**Picking a crystal by its effective hole mass among crystals of space group C2/m**

The goal: among 17 crystals of space group C2/m, find an effective hole mass of 0.68 mₑ. Within 0.08 mₑ is fine. The effective hole mass comes from r2SCAN, run in the unnamed code, candidate by candidate. First, the minimum direct gap of each candidate. These come from earlier calculations.

| candidate | minimum direct gap (eV) |
|---|---|
| Sc2AlN3 | 0.9 |
| SrCaCd4As4 | 0.7 |
| Ca2LaTaO6 | 4.2 |
| Y2Si2Se7 | 1.4 |
| MgNb2O6 | 4.4 |
| Tl2CuAuO2 | 1.4 |
| Ba2SrCaLi4Bi4 | 1.0 |
| Zn2Sn5O7 | 0.7 |
| YSc2In2N5 | 1.9 |
| Y6ScAlN8 | 0.9 |
| ThTi2O6 | 3.7 |
| YSc8Ga2InN12 | 0.9 |
| MgTiO3 | 3.3 |
| Sc2Se3 | 1.3 |
| Mg2TaN3 | 1.9 |
| SrCaZn4P4 | 1.3 |
| InCu7O4 | 0.7 |

We look at earlier results for crystals of space group C2/m. Those with a larger minimum direct gap mostly show a larger effective hole mass. So we choose with that in mind.

For YSc8Ga2InN12, the effective hole mass is 0.40 mₑ. That's our starting point. Too low. So next we want a larger minimum direct gap. That's Y2Si2Se7, at 1.4 eV. It gives 0.59 mₑ. Below target. Next is YSc2In2N5, whose minimum direct gap is larger, at 1.9 eV. We get 0.68 mₑ. That is within the tolerance of the target. So we have found it, after three runs.